Ti (P6/mmm): volume per atom controlled by pressure

For Ti (P6/mmm), the pressure is sought at which the volume per atom comes to 16.455 Å³ (within 0.080 Å³). The runs use PET-OMat-S in UPET 0.3.1. Only the settings 0, 4, 8 and 12 GPa are available for runs.

A first run at 0 GPa yields 17.144 Å³. The result so far is too high. As pressure lowers the volume per atom, the search moves to 4 GPa, which yields 16.506 Å³. The target 16.455 Å³ is met within the tolerance, and the search ends.